At which biaxial strain in the (0001) plane does the strain normal to the plane of Al2O3 (R-3c) reach -0.6 %, within 0.1 %? This is determined by calculations with rigid-ion Morse in LAMMPS 22 Jul 2025. No settings other than -1, -0.5, +0.5 and +1 % were considered in the calculations.

A first run is made at +0.5 %. It gives -0.3 %.

The next run used +1 %, which gave -0.6 %. This setting was chosen on the side indicated by physics, since a crystal that is stretched in a plane usually gets thinner across it and the preceding value was too high. The deviation from the target is within the tolerance. The search was therefore closed.